Which of the films with (010) faces has the wanted density of states near the Fermi level

The question is which of 12 films with (010) faces has a density of states near the Fermi level of 0.55 states/eV per atom, within 0.04 states/eV per atom. The density of states near the Fermi level is calculated for one candidate at a time with PBE in CP2K 2026.2. For each candidate, the table below lists the mean nearest-neighbour distance from earlier calculations.

| candidate | crystal structure | film | mean nearest-neighbour distance (Å) |
|---|---|---|---|
| NbWSi4(010) | P2_1/m | 4.6 Å | 2.5505 |
| TiGe2(010) | Fddd | 8.7 Å | 2.6189 |
| TiNb2Mo(010) | – | 9 Å, Ti at the surface | 2.7588 |
| Pt2SiGe(010) | P2_1/m | 5.5 Å | 2.4369 |
| PtGe2(010) | Pnnm | 6.2 Å | 2.5078 |
| HfTiSi2(010) | Pmn2_1 | 6.6 Å | 2.4888 |
| TiIrO4(010) | P2_1/c | 9.7 Å | 1.9111 |
| WMo2(010) | Fmmm | 6.7 Å | 2.6829 |
| NiPdSiGe(010) | Pmc2_1 | 5.9 Å | 2.3762 |
| TiVSi4(010) | Amm2 | 3.5 Å | 2.4415 |
| CoNiSi2(010) | Pmc2_1 | 17.5 Å | 2.2637 |
| PdPtSi2(010) | Pmn2_1 | 16.7 Å | 2.4374 |

Earlier results for films with (010) faces show that those with a larger mean nearest-neighbour distance mostly have a higher density of states near the Fermi level. This guides the choice of the next candidate.

Starting with NiPdSiGe(010), the density of states near the Fermi level is 0.50 states/eV per atom.

Too low, so I pick Pt2SiGe(010), whose mean nearest-neighbour distance is larger at 2.4369 Å. Its result is 0.49 states/eV per atom.

The result for Pt2SiGe(010) goes against the guide, so mean nearest-neighbour distance cannot be the only factor. The search continues from here. Since the value is too low, a larger mean nearest-neighbour distance is needed. HfTiSi2(010) has 2.4888 Å and gives 0.49 states/eV per atom.

The value falls short, so I move to PtGe2(010), where the mean nearest-neighbour distance is larger (2.5078 Å). It gives 0.52 states/eV per atom.

With this, the crystal that meets the target of 0.55 states/eV per atom is found, and the search ends.